The question: at which biaxial strain in its plane does the band gap of HfTeS (single layer) reach 0.249 eV, within 0.010 eV? We answer it with PBE calculations in VASP. The setting is limited to a fixed set. It can take 0, +0.75, +1.5 and +2.25 %, and nothing in between.

First run: +1.5 %. Result: 0.319 eV.
The value is too high. We do not yet know the direction, so we try 0 %. This gives 0.168 eV.
Draw a straight line through the last two points. It hits the target near +0.80 %. The next run is at +0.75 % and gives 0.247 eV.
The result lies within the tolerance, so the search is over.

All runs so far are collected in the table below, in order.

```
strain (%)	band gap (eV)
1.5	0.319
0	0.168
0.75	0.247
```